From 17 films with (100) faces that contain tungsten, a crystal with a work function of 4.83 eV, within 0.04 eV, was sought. Each candidate was calculated individually with PBEsol in the unnamed code.

Earlier calculations had given the mean nearest-neighbour distance of every candidate. These values are collected in the following table.

| candidate | crystal structure | film | mean nearest-neighbour distance (Å) |
|---|---|---|---|
| WP2(100) | C2/m | 11.1 Å | 2.402 |
| TiW(100) | Cmmm | 7.8 Å | 2.623 |
| TaW(100) | Cmmm | 11.2 Å | 2.696 |
| WSiO4(100) | Cmmm | 12.7 Å | 1.818 |
| Nb3W3S2O10(100) | – | 10 Å, S at the surface | 2.033 |
| W3Si5Ge(100) | Fmm2 | 6.8 Å | 2.530 |
| Ta3VW(100) | – | 7 Å, V at the surface | 2.638 |
| WSiGe(100) | I4mm | 9.8 Å | 2.589 |
| TiW2(100) | Fmmm | 7.8 Å | 2.582 |
| Ta3NbW(100) | – | 7 Å, Nb at the surface | 2.694 |
| W2MoSi4Ge2(100) | Fmm2 | 6.9 Å | 2.548 |
| VWN2(100) | Imm2 | 9.8 Å | 2.052 |
| Ta2NbW5(100) | I4/mmm | 6.8 Å | 2.713 |
| Nb5W2(100) | I4/mmm | 4.8 Å | 2.634 |
| RuWN(100) | P4/nmm | 7.0 Å | 2.183 |
| Ta3NbW5(100) | – | 10 Å, Ta at the surface | 2.693 |
| Nb3W3Se2O10(100) | – | 10 Å, Se at the surface | 2.052 |

Among films with (100) faces that contain tungsten, earlier results showed that the work function was mostly smaller where the mean nearest-neighbour distance was larger, and candidates were chosen accordingly.

1. Starting with TaW(100), we obtained 4.12 eV.
2. The result was too low, so a crystal with a smaller mean nearest-neighbour distance was chosen next: RuWN(100), with a mean nearest-neighbour distance of 2.183 Å. It gave 4.66 eV.
3. A linear estimate from the two most recent results put the target near a mean nearest-neighbour distance of 2.021 Å. The closest remaining candidate was Nb3W3S2O10(100), with 2.033 Å, which yielded 4.86 eV.

This crystal met the requirement, and the search ended after three runs.